This section searches 14 crystals of space group R-3 that contain fluorine for one with a density of 4.87 g/cm³ within 0.07 g/cm³. Each candidate's density is calculated in turn with PET-MAD-S 1.6, using UPET. The table below lists the known mean atomic mass of each candidate.

\begin{tabular}{lr}
\hline
candidate & mean atomic mass (u) \\
\hline
MgTiF6 & 23.3 \\
HfZnF6 & 44.7 \\
TlAsF6 & 49.2 \\
CsAsF6 & 40.2 \\
LiBiF6 & 41.2 \\
NaSbF6 & 32.3 \\
CsNbF6 & 42.5 \\
CsBrF6 & 40.9 \\
MgHfF6 & 39.6 \\
KAsF6 & 28.5 \\
RbAsF6 & 34.3 \\
TiZnF6 & 28.4 \\
ZrZnF6 & 33.8 \\
GaInF6 & 37.3 \\
\hline
\end{tabular}

The choice is guided by earlier results for crystals of space group R-3 that contain fluorine, in which a higher mean atomic mass usually accompanies a higher density. TlAsF6 is taken first, and its density is 5.36 g/cm³. This is too high, so a crystal with a lower mean atomic mass comes next: HfZnF6, whose mean atomic mass is 44.7 u. It gives 5.18 g/cm³. Linear estimate from the last two results: mean atomic mass about 37.0 u. Closest remaining candidate: GaInF6, at 37.3 u. Result: 4.82 g/cm³. This crystal is therefore the one being looked for.